The target is a density of 9.15 g/cm³ for ZrHf3O8 (I-42m), with a tolerance of 0.03 g/cm³. Runs with PET-MAD-S 1.6 in UPET are made at different values of the biaxial strain in the (100) plane until it is met. No settings other than -1.5, 0, +1.5 and +3 % can be run.

The first setting tried is 0 %. It gives 9.36 g/cm³. So far the value is too high. The relevant fact is that stretching a crystal usually lowers its density. Accordingly, +1.5 % is tried next. Its result is 9.14 g/cm³. This lies within the tolerance of the target, and the search ends. Interpolation between the calculated points gives about +1.43 % for a value of exactly 9.15 g/cm³.